At which biaxial strain in the (001) plane does the mean nearest-neighbour distance of TiTaN2 (P4/mmm) reach 2.1433 Å, within 0.0010 Å? Calculations with PBEsol in VASP 6.6.1 answer this question. At present, runs can be set up at 0, +1, +2 and +3 % only.

The search begins at +1 %, which gives 2.1353 Å. One run leaves the direction open, and the value is too low. The second run, at 0 %, gives 2.1438 Å. The target of 2.1433 Å is met within the tolerance, and no further runs are needed. An interpolation between the runs places exactly 2.1433 Å at about +0.06 %.